Crystals of space group Pmm2: screening by effective electron mass

The effective electron mass of 10 crystals of space group Pmm2 is calculated one candidate at a time, with PBE in SIESTA, until one comes within 0.03 mₑ of 0.66 mₑ. The structures used here had been relaxed previously with a separate method, PBEsol. The candidates and their band gaps, taken from earlier calculations, are as follows.

| candidate | band gap (eV) |
|---|---|
| ZrGe2SnO8 | 0.9 |
| BaZr2PbO6 | 3.3 |
| Sr2HfTiO6 | 2.4 |
| SrZr2PbO6 | 3.4 |
| Rb2Pb2IBr2Cl3 | 1.7 |
| CaZr2PbO6 | 3.3 |
| MgZr2PbO6 | 2.8 |
| Sc2AlInN4 | 1.3 |
| Sr2HfPbO6 | 0.9 |
| Sr2TiSnO6 | 2.2 |

The choice was guided by a trend found in earlier results for crystals of space group Pmm2: where the band gap is larger, the effective electron mass is mostly larger as well. The first candidate is BaZr2PbO6, with a calculated effective electron mass of 0.62 mₑ. Since the result is too low, SrZr2PbO6 is chosen next for its larger band gap of 3.4 eV. Its calculated value is 0.66 mₑ. As the result lies within the tolerance, the search ended with this crystal.